# The minimum direct gap of BN (R3m) as a function of number of layers: search for the target value

Sought is the number of layers at which BN (R3m) has a minimum direct gap of 4.429 eV, within 0.020 eV. Calculations with LDA in GPAW are used. Calculations can be carried out only at 1, 2, 3 and 4 layers.

At 3 layers, a value of 4.279 eV is obtained. This is too low, and the direction is not yet known, so a second run is made at 1 layer. It gives 4.616 eV. As the target is bracketed by 1 layer and 3 layers, the intermediate setting 2 layers is taken. It gives 4.422 eV. The target of 4.429 eV is thus met within the tolerance, and the search is concluded after three runs.